The question addressed here is which biaxial strain in the (010) plane yields a minimum optical phonon frequency of 94.7 cm⁻¹ for P (Cmce), within 1.0 cm⁻¹. It is answered by PBE+D3(BJ) calculations in VASP. Only the settings 0, +0.8, +1.6 and +2.4 % could be sampled in the runs.

At 0 %, a value of 92.8 cm⁻¹ is obtained. A value that was too low was obtained at the extreme setting used first, so that only one side of the range was left to be searched. The calculation with +1.6 % gave 104.3 cm⁻¹. A setting between 0 % and +1.6 % is required, since the target lies between their results. At +0.8 %, 98.0 cm⁻¹ is obtained. The target of 94.7 cm⁻¹ lies between the results for 0 % and +0.8 %, which are neighbouring settings, but neither result is within the tolerance. The closest is 0 %, with 92.8 cm⁻¹. Linear interpolation between the two results reaches the target at about +0.29 %.

The calculations discussed in this section are collected below, listed in the order in which they were made.

| strain (%) | min. optical phonon at Γ (cm⁻¹) |
|---|---|
| 0 | 92.8 |
| 1.6 | 104.3 |
| 0.8 | 98.0 |